My goal was to find, among 12 crystals of space group Cm, one whose maximum zone-centre phonon frequency without LO shift comes to 355.77 cm⁻¹ within 20.00 cm⁻¹. I ran PET-OMAD-S calculations in UPET for one candidate at a time. I already had the mean nearest-neighbour distance of every candidate from previous calculations, listed below.

```
candidate,mean nearest-neighbour distance (Å)
Si7Ge3C4,2.0050
Hf2TaVC2,2.1443
Si4Ge5Sn,2.4152
InP2N3,1.7526
In6SbAs3P2,2.5983
TaNbN,2.1390
VW3CN3,1.9683
Al7As3P4,2.3872
TaVWP3,2.4100
Al2CuAg,2.6416
Al3Ga3InAs7,2.4647
Ga2SbAs2P,2.4139
```

I chose with one rule in mind: for crystals of space group Cm, earlier results show the mean nearest-neighbour distance and the maximum zone-centre phonon frequency without LO shift mostly move in opposite directions, so a larger mean nearest-neighbour distance points to a lower maximum zone-centre phonon frequency without LO shift. I started with Si4Ge5Sn, whose maximum zone-centre phonon frequency without LO shift came out at 392.63 cm⁻¹. The result exceeded the target, and a candidate with a larger mean nearest-neighbour distance was chosen, Al3Ga3InAs7 at 2.4647 Å. This gave 358.23 cm⁻¹. So this one fits, and I did not need to look further.